### Picking a candidate from crystals of space group Pmmm by effective electron mass

Among 8 crystals of space group Pmmm, we want one whose effective electron mass is 0.149 mₑ, within 0.009 mₑ. The effective electron mass is calculated for each candidate in turn, with PBE in SIESTA 5.4.2. The crystal structures had been relaxed beforehand with PBEsol.

Earlier calculations give the following band gap for each candidate.

| candidate | band gap (eV) |
|---|---|
| Ti2GeSnO8 | 1.28 |
| ZrHfGeSnO8 | 1.20 |
| HfSiSn2O8 | 1.50 |
| Cs2Pb2I3Br3 | 1.16 |
| HfGeSn2O8 | 1.12 |
| SrSiGePbO6 | 0.30 |
| Zr2HfGeO8 | 1.32 |
| HfSi2SnO8 | 1.88 |

For crystals of space group Pmmm, earlier results point to a trend: the band gap and the effective electron mass mostly rise together. So a larger band gap suggests a larger effective electron mass, and we pick accordingly.

Our first run is on HfSiSn2O8, which gives 0.281 mₑ. That is too high, so we move to a crystal with a smaller band gap: Cs2Pb2I3Br3, at 1.16 eV. It gives 0.154 mₑ. That matches the target of 0.149 mₑ, and the search ends with this crystal.